Selecting a crystal by electron affinity from among films that contain aluminium

This workflow searches 8 films that contain aluminium for an electron affinity of 4.96 eV, accepting results within 0.03 eV. Each candidate is calculated in turn with PBE in VASP. Each candidate's band gap has already been calculated. The values are summarised in the table below.

```
candidate          crystal structure    film  band gap (eV)
Al2Ga3Sb2As3(100)              I-4m2   8.4 Å            0.7
Al2Ga3Sb5(11-20)                 R3m   4.4 Å            1.1
AlGa5N6(10-10)                  P31m  14.4 Å            1.9
Al3SbAs2(11-20)                 P3m1   6.3 Å            0.2
AlIn2As3(010)                     Cc  19.2 Å            0.7
AlInCdO4(11-20)                  R3m   5.0 Å            0.9
AlSb(110)                zinc blende  13.1 Å            0.7
AlGaInSb3(11-20)                P3m1   6.7 Å            0.2
```

The choice of candidate is guided by earlier results for films that contain aluminium: in these, the band gap and electron affinity mostly move in opposite directions, so a larger band gap points to a smaller electron affinity.

The calculation for AlInCdO4(11-20), the first candidate, yields an electron affinity of 4.72 eV.

Since the value is too low, Al2Ga3Sb2As3(100) is tried next because of its smaller band gap of 0.7 eV. Its result is 4.06 eV.

Against the rule of thumb, Al2Ga3Sb2As3(100) takes the value further from the target. Clearly the band gap is not all that matters, and the search goes on. Since the value is too low, Al3SbAs2(11-20) is tried next because of its smaller band gap of 0.2 eV. Its result is 4.96 eV.

With this result inside the tolerance, the crystal sought has been found.